Which of the crystals of space group Cmcm has the wanted mean nearest-neighbour distance?

Which of 12 crystals of space group Cmcm has a mean nearest-neighbour distance of 2.66 Å, within 0.04 Å? We calculate the mean nearest-neighbour distance for one candidate at a time with CHGNet 0.3.0 in the chgnet package.

The table below lists the known mean atomic mass of each candidate.

| candidate | mean atomic mass (u) |
|---|---|
| Ti2Pd3 | 83 |
| MgSO4 | 20 |
| MgCr2O4 | 27 |
| MoB | 53 |
| CdSeO4 | 43 |
| CePtSi2 | 98 |
| CrB | 31 |
| HfGe2 | 108 |
| NaMgVO4 | 23 |
| MgGeO3 | 29 |
| InPO4 | 35 |
| VGa | 60 |

Earlier results for crystals of space group Cmcm show that those with a higher mean atomic mass mostly have a larger mean nearest-neighbour distance, and we use this to guide the choice.

1. The first candidate is MgCr2O4, and its mean nearest-neighbour distance comes out as 2.01 Å.
2. That is too low, so next comes a crystal with a higher mean atomic mass: Ti2Pd3, whose mean atomic mass is 83 u. It gives 2.68 Å.

Ti2Pd3 meets the target with 2.68 Å, after two runs.